**Adjustment of pressure for a prescribed lattice parameter c of AlIn (R-3m)**

Sought: the pressure that gives AlIn (R-3m) a lattice parameter c of 14.606 Å, within 0.040 Å. All runs were made with PBEsol in VASP. No settings other than 0, 2, 4 and 8 GPa were considered in the calculations.

The value obtained in the first run, at 0 GPa, is 14.693 Å. The next run used 2 GPa, which gave 14.514 Å. This setting was chosen on the side indicated by physics, since pressure usually shortens the lattice parameters and the preceding value was too high. Although 14.606 Å is bracketed by the results for 0 GPa and 2 GPa, which are neighbouring settings, neither result is close enough to it. No finer setting is available. The best result is 14.693 Å, for 0 GPa, and linear interpolation puts the target at about 1.0 GPa.